Let's find which biaxial strain in the (001) plane brings the maximum atomic spin moment of Fe2CoNi (Pmmm) to 1.78 μB, within 0.01 μB. The calculations use LDA in GPAW 26.7.0. The set of possible runs is limited to -2, -1, 0, +1 and +2 %.

We start at -1 % and get 1.72 μB. We're below the target, and from one run we can't see which way to go. The next run, at +1 %, gives 1.86 μB.

A straight line through the last two results hits the target at roughly -0.1 %. The nearest setting to that is 0 %, which gives 1.78 μB. This result is within the tolerance, which ends the search.